This search looked for the strain along [100] under uniaxial stress that brought the mean nearest-neighbour distance of Al2Ga4As3P3 (Pm) to 2.4246 Å, with a tolerance of 0.0004 Å, using GFN1-xTB in tblite 0.8.0. The workflow allowed runs at 0, +1.2, +2.4 and +3.6 % and at no other settings.

The search began at +2.4 %, which gave 2.4309 Å.

At this point the result was too high. It is known that stretching a crystal usually moves its atoms apart. The search therefore moved to +1.2 %, which gave 2.4281 Å.

A straight line through the last two runs reached the target at about -0.3 %. The nearest setting available was 0 %, which gave 2.4248 Å.

With the result within the tolerance around the target of 2.4246 Å, the search was complete after three runs.